Using PET-OMat-S in UPET, we will calculate the mean nearest-neighbour distance of 13 crystals that contain carbon one by one until we find one at 2.0859 Å, allowing a deviation of 0.0300 Å.

To guide the choice, the table below gives the known mean atomic mass for every candidate.

```
candidate,mean atomic mass (u)
Si4GeC3 (Pm),27.6
PrCu3C2 (P6/mmm),59.3
Zr3HfAl2C2 (P3m1),66.3
Ta2W4CN5 (P3m1),98.3
KCO2 (Pbam),20.8
Mn6GeSnC2 (P4/mmm),54.5
ZrNb2CN2 (I4/mmm),52.8
Ta3AlC2 (P6_3/mmc),99.0
Zr2SiC (Pmmn),55.6
NbMnC2 (Amm2),43.0
ZrVSnC (P3m1),68.2
Rb3AgAu2C6N6 (P-1),50.8
NbWMoC3 (P3m1),68.1
```

For crystals that contain carbon, earlier results show a common pattern: when the mean atomic mass is higher, the mean nearest-neighbour distance is mostly larger as well. Let's use that to pick candidates.

1. As a first try, KCO2 gives 1.6700 Å.
2. That falls short, so the next candidate is Zr2SiC, with a higher mean atomic mass of 55.6 u. Its result is 2.3735 Å.
3. A straight line through the last two results puts the target at a mean atomic mass of about 41.4 u. Among the crystals left, NbMnC2 comes nearest (43.0 u), and it gives 1.9013 Å.
4. From the last two results, a linear estimate points to a mean atomic mass of roughly 47.9 u. We try Rb3AgAu2C6N6, whose mean atomic mass of 50.8 u is nearest, and obtain 1.6263 Å.
5. The result for Rb3AgAu2C6N6 moved away from the target, against the rule of thumb. So mean atomic mass is not all that counts, and the search continues. Because the result is too low, we choose Mn6GeSnC2, whose mean atomic mass of 54.5 u is higher. Its result is 2.0782 Å.

Here we have found the crystal we wanted, after five runs.